Among 13 crystals that contain niobium, we look for a transverse speed of sound of 2.24 km/s within 0.06 km/s. Candidates are run one after another, with SevenNet-0 in SevenNet. Each candidate's mean atomic mass is given here:

```
candidate     structure  mean atomic mass (u)
NbAlCo2          P4/mmm                 59.44
ZrHfNb2O8          C222                 48.63
Lu2NbVO8            I-4                 51.81
KLiNb2Se4         P-3m1                 68.47
Zr3HfNb2Zn6        Cmm2                 85.85
Zr3Nb3Hg2           R32                119.20
NbMo3            P4/mmm                 95.19
TaNbVN3             P-6                 61.14
NbAlO4             Imm2                 30.65
NbVSn2O8           Immm                 42.44
NbZn3        Cu3Au type                 72.26
HfNbO4               Pc                 55.90
ZrTi2NbN4        P4/mmm                 41.99
```

For crystals that contain niobium, those with a higher mean atomic mass mostly have a lower transverse speed of sound. We use this to choose the next candidate. First candidate: NbZn3, with 2.07 km/s. Since the result is too low, the next candidate has a lower mean atomic mass: KLiNb2Se4, at 68.47 u, giving 2.25 km/s. This crystal fits, and the search is done after two runs.